Which of the crystals that contain potassium has the electronic permittivity we want

Out of 13 crystals that contain potassium, we want the one with an electronic permittivity of 2.755, give or take 0.100. Each candidate gets its own PBE run in VASP. Here is what earlier calculations give for the band gap of each candidate.

```
candidate           structure  band gap (eV)
K3NaTe2                 P-4m2           2.03
K2Li2HfTiN4             I-42m           2.00
K2PtCl4                P4/mmm           1.81
KCl                 rock salt           5.04
K2MgZnF6                Fm-3m           5.48
KNaTe            half-Heusler           2.02
KNaNbSbO6               F-43m           2.24
KNaHI                    P4mm           3.48
KMgF3        cubic perovskite           6.97
KTlCl2                  P-3m1           3.70
K2TaNbO6                Fm-3m           1.78
K2CaC2O6                 R-3m           4.35
CsRbKScH6               F-43m           2.89
```

Here is a useful trend. Among crystals that contain potassium, when the band gap is larger, the electronic permittivity is mostly lower. Earlier results show this. We follow it.

First candidate: K3NaTe2. Result: 3.692.

Too high. So next we want a larger band gap. That's KNaHI, at 3.48 eV. It gives 2.805.

So this is the crystal we were looking for.